Finding among crystals that contain sulfur a crystal with a given elastic constant C33

The aim is to find, among 13 crystals that contain sulfur, a crystal with an elastic constant C33 of 120.33 GPa, accepted within 3.00 GPa. Each candidate is calculated separately with MACE-MPA-0, using MACE.

For each candidate, the volume per atom is already known from previous calculations and is listed below.

```
candidate	structure	volume per atom (Å³)
YCd4SbS4	P4/mmm	25.7
MgZn5TeS5	P3m1	22.1
Cs2Zn3SN2	P6/mmm	29.7
Zn4Hg4TeSe3S4	P3m1	26.1
BeSO4	I-4	12.4
SmTiSO2	P4/mmm	14.8
Sc2GaInS6	R3	20.9
La4P2S3	P-6m2	28.9
Cd4HgSe2S3	R3m	28.0
Sc2Se2S	P-6m2	25.5
CuPtS2	P-3m1	16.0
Zn5SeS4	R3m	20.9
La2NbCoS6	P4/mmm	20.4
```

The choice of candidates is guided by earlier results for crystals that contain sulfur: there, a larger volume per atom mostly comes with a lower elastic constant C33. The first crystal to be calculated is La2NbCoS6, and the result is 144.91 GPa. Since the value is too high, a candidate with a larger volume per atom is chosen next. This is MgZn5TeS5, whose volume per atom is 22.1 Å³, and its result is 117.94 GPa. The search is complete after two runs, because this crystal matches the target within the tolerance.